# Pressure of La (P6_3/mmc) as a function of biaxial strain in the plane normal to [001]

We want to know the biaxial strain in the plane normal to [001] at which La (P6_3/mmc) has a pressure of 1.0 GPa, to within 0.1 GPa. The runs below were done with r2SCAN in the unnamed plane-wave code. Keep in mind that runs exist for -2.46, -0.78, +0.41, +0.46 and +2.05 % only.

At +2.05 %, the first run gives -0.7 GPa. We know that stretching a crystal lowers the pressure in it. With the value too low, the next run uses +0.46 % and gives -0.2 GPa. A straight line through the two latest points meets the target at roughly -3.356 %, so the next run is at the nearest available setting, -2.46 %. It yields 1.0 GPa. This meets the target within the tolerance. In total the search took three runs.